**Determination of the biaxial strain in the (110) plane that yields a prescribed volume per atom in MnPt (P4/mmm)**

For MnPt (P4/mmm), the biaxial strain in the (110) plane giving a volume per atom of 14.323 Å³ within 0.010 Å³ is searched for, using PBEsol as implemented in VASP 6.6.1. The settings considered here are restricted to -1, -0.5, 0, +0.5 and +1 %.

The search is begun at 0 %, where 14.390 Å³ is found. It is known that stretching a crystal usually gives it more volume. With the current value too high, the calculation was therefore repeated at -1 %, which yielded 14.255 Å³. A linear estimate from the last two runs places the target near -0.50 %. The closest setting available is -0.5 %, and it yields 14.323 Å³. The target is thus reached within the tolerance, and the search was completed after three runs.